# Finding the biaxial strain in the (11-20) plane that gives Mg3ZnO4 (P3m1) the wanted strain normal to the plane

The question here is what biaxial strain in the (11-20) plane brings the strain normal to the plane of Mg3ZnO4 (P3m1) to -2.83 %, to within 0.30 %. Calculations with PBEsol in GPAW 26.7.0 answer it. For this check, the available settings are -3, -1.5, +1.5 and +3 %, so the answer has to come from one of those.

Run 1 at +1.5 % comes out at -1.47 %. The value so far is too high. Since a crystal that is stretched in a plane usually gets thinner across it, the next run goes to +3 %, which gives -2.73 %. Good enough. The search ends here, after two runs in total.